### Search over biaxial strain in the (010) plane for a chosen volume per atom of ScAlO3 (Pnma)

This search looks for the biaxial strain in the (010) plane at which the volume per atom of ScAlO3 (Pnma) equals 9.43 Å³ within 0.01 Å³. Each run is a rigid-ion Morse calculation in LAMMPS. In this workflow I am limited to the settings -1.5, -0.75, 0, +0.75 and +1.5 %.

I start at 0 %, which gives 9.49 Å³.

At this point the result was too high. It is known that stretching a crystal usually gives it more volume, so the next run used -0.75 % and gave 9.43 Å³. That is within the tolerance, so the search stops here.